**Search among crystals that contain zinc for a given volume per atom**

Which of 13 crystals that contain zinc has a volume per atom of 22.462 Å³, within 0.700 Å³? Candidates are calculated one at a time with SevenNet-l3i5 in SevenNet.

Known mean atomic mass for all candidates:

```
candidate           mean atomic mass (u)
MgZnGa4O8 (F-43m)                   35.5
Mn2ZnTe4 (spinel)                   98.0
MgZn2O3 (C2)                        33.8
Zn3CdS3O (Amm2)                     52.6
ZnHgSe2 (P3m1)                     106.0
Zn3BN3 (P4/mmm)                     35.6
Mg3Zn2Cd3O8 (Pmm2)                  41.8
NbZn3 (Cu3Au type)                  72.3
Zn3Sb2 (Pn-3m)                      87.9
MgZnO2 (P-4m2)                      30.4
Zn7Te2Se2S3 (Imm2)                  69.1
Zn2Hg2Te3S (Pmm2)                  118.3
Sr2ZnReO6 (Fm-3m)                   52.3
```

Among crystals that contain zinc, earlier results show that a higher mean atomic mass mostly goes with a larger volume per atom. This guides the choice of candidates.

Starting with Sr2ZnReO6, the result is 12.935 Å³. The result lies below the target, so the search moves to a higher mean atomic mass. Zn3Sb2, at 87.9 u, gives 25.470 Å³. The last two results give a linear estimate of about 79.4 u for the mean atomic mass, so NbZn3, at 72.3 u, is next. It gives 15.389 Å³. After three runs, the search stops with no crystal found. The results and the guiding rule place the required mean atomic mass between 72.3 u and 87.9 u. None of the remaining candidates lies there, and the nearest value obtained is 25.470 Å³, for Zn3Sb2.